The question is which pressure gives Bi2Sb2Te3Se3 (Cm) a lattice parameter b of 4.13 Å, to within 0.01 Å, and it is answered by PET-MAD-S 1.6+D3(BJ) calculations in UPET. Here the available settings are 0, 1.5, 3 and 4.5 GPa, and results exist for no others.

A first calculation at 0 GPa yields 4.21 Å. The result up to now is too high. It is known that pressure usually shortens the lattice parameters, so the setting should be changed in that sense, and we therefore try 1.5 GPa, obtaining 4.17 Å. Taking the last two runs as points on a straight line puts the target at roughly 3.0 GPa. Running at 3 GPa, as near to that as the settings allow, gives 4.13 Å. With this result inside the tolerance, the search is finished.

For reference, all of these runs are collected in the following table in the order they were made.

```
pressure (GPa)	b (Å)
0	4.21
1.5	4.17
3	4.13
```